Target: a Young's modulus of 230 GPa, within 10 GPa, among 14 crystals that contain germanium. Candidates are calculated sequentially with LDA in VASP.

Values of volume per atom from earlier calculations are available for all candidates:

```
candidate                  volume per atom (Å³)
Si3Ge (P-4m2)                             20.32
LaGe3 (Cu3Au type)                        20.64
NaAlGe (half-Heusler)                     20.30
SiGeO4 (Cmmm)                              8.44
RuGe (P2_13)                              13.86
BeGeN2 (I-42d)                             9.13
ZnNi2Ge (Heusler)                         11.43
PbGeO3 (cubic perovskite)                 11.04
GeSn (rock salt)                          22.64
MgZnGe2O6 (R3)                             9.58
Ge3As4 (P-43m)                            22.20
GeC (zinc blende)                         11.91
ZrHfSiGeO8 (I-4m2)                        10.99
ZrHfGe2O8 (I-4m2)                         11.38
```

Among crystals that contain germanium, a larger volume per atom has mostly gone with a lower Young's modulus in earlier results. The search uses this to decide which candidate to try.

We begin with PbGeO3, which gives 305 GPa. The result lies above the target. We therefore move to a larger volume per atom and try GeC (11.91 Å³), which gives 360 GPa. The rule of thumb fails for GeC, whose result lies further from the target. The volume per atom alone does not decide the outcome, and the search carries on. As the value exceeds the target, a crystal with a larger volume per atom is chosen next. This is NaAlGe, at 20.30 Å³, and the result is 90 GPa. As the value falls short of the target, a crystal with a smaller volume per atom is chosen next. This is RuGe, at 13.86 Å³, and the result is 232 GPa. This crystal meets the target of 230 GPa, which concludes the search after four runs.